Our task is to find the biaxial strain in the (001) plane for which the volume per atom of ZrHfCu2Si4 (P4mm) comes to 15.566 Å³, allowing a deviation of 0.030 Å³. The calculations are done with PET-OMat-S in UPET. The available settings are -2, -1, 0, +1 and +2 %. Any answer therefore has to be one of these values.

At −1 %, the starting point, the calculation yields 15.231 Å³. The result so far is too low. Since stretching a crystal usually gives it more volume, the next setting should lie on the side that corrects this, so we ran +1 %, which gave 15.586 Å³. This meets the target within the tolerance, and the search stops here. All together, two runs were made. To reach 15.566 Å³ exactly, one would need about +0.89 %, as interpolation between the runs shows.